### The defect formation energy of point defects in crystals that contain aluminium: selecting a candidate with a desired value

To find a crystal with a defect formation energy of 2.52 eV, within 0.30 eV, among 9 point defects in crystals that contain aluminium, the candidates are calculated successively with PET-OMat-S in UPET 0.3.1.

Earlier calculations provide the outward shift of the neighbours for every candidate, as given in the following table.

```
candidate   crystal structure                                                       defect  mean outward shift of neighbours (Å)
Al2Ga2As3P                 Cm            Ga-on-As antisite (site 3 of 3), cell of 32 atoms                                   0.0
Hf2Al3Cu                   Cm                   Hf vacancy (site 2 of 2), cell of 35 atoms                                  -0.1
Mg17Al6Tl6                 C2                   Mg vacancy (site 7 of 9), cell of 28 atoms                                  -0.2
ScAlGa2N4               P-42m                          Al-on-Ga antisite, cell of 32 atoms                                  -0.1
Sc2AlIn2N5               Imm2                   Sc vacancy (site 2 of 2), cell of 29 atoms                                   0.1
Al5InN6                    Cm                    N vacancy (site 3 of 6), cell of 35 atoms                                   0.0
InAlSb2                  P3m1  In-on-Sb antisite (next to 3 Al and 1 In), cell of 36 atoms                                   0.0
AlGa4PN4                  R3m                   Ga vacancy (site 1 of 4), cell of 29 atoms                                   0.0
Al2GaN3                    R3                   Al vacancy (site 1 of 2), cell of 47 atoms                                   0.2
```

Earlier results for point defects in crystals that contain aluminium show that those with a larger outward shift of the neighbours mostly have a higher defect formation energy, and this guides the choice of candidates.

1. The Al-on-Ga antisite in ScAlGa2N4 is calculated first and gives -1.79 eV.
2. The result lies below the target. A candidate with a larger outward shift of the neighbours is therefore selected, namely the Ga-on-As antisite in Al2Ga2As3P, at 0.0 Å, and its calculation yields 2.72 eV.

This crystal thus satisfies the criterion, and the search ends here.